# Search for the biaxial strain in the (10-10) plane at which Na3AsP2H18 (P-3m1) reaches a target volume per atom

At which biaxial strain in the (10-10) plane does the volume per atom of Na3AsP2H18 (P-3m1) reach 9.23 Å³, within 0.02 Å³? Calculations with PET-MAD-S 1.6 in UPET answer this. No settings other than -1.5, -0.75, 0, +0.75 and +1.5 % are available for runs.

First run at 0 %: 9.14 Å³. The value so far is too low. Since stretching a crystal usually gives it more volume, the next run uses +0.75 %, which gives 9.23 Å³. The result is within the tolerance, and the search stops.